Search for the pressure that gives SiGe (P-6m2) a target lattice parameter a

At which pressure does SiGe (P-6m2) have a lattice parameter a of 3.9103 Å? A deviation of up to 0.0020 Å is accepted. The search uses PBE calculations run in VASP 6.6.1. Calculations can be performed at 0, 0.5, 1, 1.5 and 2 GPa and at no other setting.

At 1.5 GPa, the first run gives 3.9195 Å. The last result was too high. It follows from physics that pressure usually shortens the lattice parameters. The search accordingly proceeds to 2 GPa. The run gives 3.9115 Å. The tolerance is met. The search concludes with two runs in total.